## Matching the mean nearest-neighbour distance of Tl (hcp) to a target through the pressure

At which pressure does the mean nearest-neighbour distance of Tl (hcp) reach 3.389 Å, within 0.003 Å? Calculations with r2SCAN in GPAW answer this. No setting other than 0, 0.5, 1 and 2 GPa can be run.

The first run, at 0 GPa, gives 3.414 Å. 1 GPa is run next, because the value is too high and pressure usually brings the atoms closer together. It gives 3.388 Å. That matches 3.389 Å within tolerance, so the search stops here, after two runs.